Among 15 crystals of four elements, we want one whose formation energy is −0.4308 eV/atom, within 0.0900 eV/atom. The formation energy comes from PBEsol calculations in Quantum ESPRESSO 7.5, one crystal at a time. Earlier calculations give the mean nearest-neighbour distance of each candidate. The table lists them.

```
candidate   structure  mean nearest-neighbour distance (Å)
CsTlOs4O12      I-4m2                               2.0252
Al4GaInP6        P3m1                               2.3728
AlPb2PS6        Fm-3m                               2.4655
NiPd2PtSi4         Pm                               2.3724
KGaSeO           Pmm2                               2.2126
SrTaSbO6        F-43m                               2.0575
Sc3Al3B2N8         Pm                               1.7817
Li4NiRu3O8       R-3m                               2.0584
Sr2CdTeS6        I4/m                               2.6166
Ti4Ga2CN        P-3m1                               2.2508
TiNbCN             Cm                               2.1393
Zr2SiGeS2       P-4m2                               2.6101
Ga2In2SbP3       Amm2                               2.4618
BaLiGaP2        I-4m2                               2.6316
SrCaZr2O6        Amm2                               2.0992
```

Which candidate comes next? For crystals of four elements, earlier results help. A larger mean nearest-neighbour distance there mostly means a higher formation energy.

1. We start with CsTlOs4O12. Its formation energy comes out as −1.1869 eV/atom.
2. The result is too low, so we go to a larger mean nearest-neighbour distance. The next candidate is Ti4Ga2CN (mean nearest-neighbour distance 2.2508 Å). We get −1.0999 eV/atom.
3. This falls short. We try Ga2In2SbP3, with a larger mean nearest-neighbour distance of 2.4618 Å. It gives −0.1838 eV/atom.
4. From the last two points, a straight line suggests a mean nearest-neighbour distance near 2.4049 Å. We take Al4GaInP6, which has 2.3728 Å. The result is −0.4720 eV/atom.

So this crystal is the one we wanted. We stop.